This search looks for the biaxial strain in the (0001) plane at which the maximum zone-centre phonon frequency without LO shift of SiGeSn2 (P3m1) equals 317 cm⁻¹, with a tolerance of 1 cm⁻¹. The calculations are done with PET-OMAD-S in UPET. Calculations are available only at -0.75, 0, +0.75 and +1.5 %.

The search begins at 0 %, which gives 326 cm⁻¹.
This is too high, and one run does not show which direction to take. A second run at -0.75 % gives 331 cm⁻¹.
By a linear estimate from the two most recent runs, the target lies at about +1.35 %. At +1.5 %, the nearest available setting, the result is 317 cm⁻¹.
This is within the tolerance, and the search ends.